We want to find the biaxial strain in the (001) plane at which Ta3VO10 (Pm) has a volume per atom of 13.768 Å³, within 0.030 Å³. To find it, we use calculations with SevenNet-0, carried out in SevenNet. Calculations are available only at the following settings: -1, 0, +1 and +2 %.

At +2 %, the first calculation gives 14.092 Å³. The value so far is too high. Since stretching a crystal usually gives it more volume, the next setting should lie on the side this indicates, so we try +1 %. It gives 13.925 Å³. Taking the last two runs and joining them with a straight line, we expect the target at roughly +0.1 %. The closest available setting, 0 %, gives 13.751 Å³. The search therefore ends after three runs, since the result is within the tolerance.